Which share of Ga replaced by B gives GaAlN2 (P3m1) a lattice parameter c of 5.11 Å? We accept results within 0.02 Å. The calculations use UPET 0.3.1 with PET-MAD-S 1.6. The available settings are 0, 33.3, 66.7 and 100 %. Runs at any other setting are not possible.

We begin with 100 % and obtain 4.67 Å. The first run already sat at an end of the range and came out too low. So the search can only move in one direction. We try 66.7 % next. It gives 4.76 Å.

This is closer, but still short of the target. The next run is at 33.3 %, further on. The result is 4.89 Å. Still not there. We continue in the same direction to 0 %, which gives 5.10 Å. This meets the target. The search is over after four runs.